Si2Ge2Sn (Cm): the share of Ge replaced by C for a given volume per atom

At which share of Ge replaced by C does the volume per atom of Si2Ge2Sn (Cm) reach 20.8 Å³, within 0.5 Å³? Calculations with PBEsol in VASP 6.6.1 answer this. Runs are possible only at 0, 25, 50, 75 and 100 %.

The search starts at 100 %. The result is 14.2 Å³. The first run used a setting at one end of the range. Its value was too low. Only settings on one side remain. The next run uses 75 %. It gives 16.1 Å³. The value moved the right way but is still short of the target. Going on to 25 % gives 21.0 Å³. The result is close enough to the target. No further runs are needed. Interpolation between the runs puts exactly 20.8 Å³ at about 27.0 %.